Aim: among 11 crystals of space group R-3m, find one with an elastic constant C12 of 77 GPa (tolerance 3 GPa). Each candidate is calculated in turn with PBEsol, using GPAW. Mean nearest-neighbour distance for each candidate, from earlier calculations:

| candidate | mean nearest-neighbour distance (Å) |
|---|---|
| PbSnS2 | 2.890 |
| MgPbN2 | 2.301 |
| BaMgC2O6 | 1.529 |
| LaTlS2 | 2.959 |
| MgGeN2 | 2.080 |
| MgSnN2 | 2.223 |
| InCuO2 | 1.922 |
| CsScSe2 | 2.916 |
| K4TeSe | 3.327 |
| CsBiS2 | 2.991 |
| Na2HCl | 2.581 |

For crystals of space group R-3m, a larger mean nearest-neighbour distance has mostly gone with a lower elastic constant C12 in earlier results. This guides the choice here.

1. Began with Na2HCl and got 17 GPa.
2. Since the last result is too low, tried InCuO2 (a smaller mean nearest-neighbour distance, 1.922 Å) and got 79 GPa.

Match found: this is the crystal that was looked for. Search closed.